The strain along [110] under uniaxial stress at which AlIn3P4 (P-43m) attains a given mean nearest-neighbour distance

For AlIn3P4 (P-43m), the aim is a mean nearest-neighbour distance of 2.4398 Å, within 0.0005 Å, by adjusting the strain along [110] under uniaxial stress. Each run is calculated with PBEsol in the unnamed code. Calculations are available only at -1, 0, +1 and +2 %.

A first calculation at 0 % gives 2.4446 Å. The value so far is too high. Since stretching a crystal usually moves its atoms apart, the next setting is -1 %, which gives 2.4396 Å. This falls within the tolerance, which concludes the search. An interpolation between the runs places exactly 2.4398 Å at about -0.96 %.